### Screening crystals that contain nickel by minimum optical phonon frequency

One at a time, 10 crystals that contain nickel are calculated with PBEsol in the unnamed code until one shows a minimum optical phonon frequency of 136.7 cm⁻¹, within 3.0 cm⁻¹. For each candidate, earlier calculations give the volume per atom shown in the table.

```
candidate,structure,volume per atom (Å³)
Co2NiSi6,P-3m1,12.6
Al5Ni2PtRu2,P4/mmm,12.9
Al3CoNiRh,P4mm,12.1
In2Ni3Au,P6/mmm,16.3
Co2NiSi6,I4/mmm,12.6
FeNi2,I4/mmm,10.6
TiNi2Pt,Heusler,12.7
In3NiPd,P3m1,18.5
Al4Ni3Rh,P4/mmm,12.1
Ni2CuSn3,R-3c,17.2
```

Among crystals that contain nickel, a larger volume per atom has mostly gone with a lower minimum optical phonon frequency in earlier results, and this guides the search. Calculated first, In2Ni3Au gives 28.9 cm⁻¹. The value falls short, so the choice falls on a smaller volume per atom: FeNi2 (10.6 Å³) yields 184.6 cm⁻¹. Since the result is too high, the next candidate has a larger volume per atom. This is Al5Ni2PtRu2, at 12.9 Å³, and it gives 68.6 cm⁻¹. Since the result is too low, the next candidate has a smaller volume per atom. This is Al3CoNiRh, at 12.1 Å³, and it gives 136.7 cm⁻¹. Since this is within the tolerance of the target value, this crystal is the one that was looked for, found after four runs.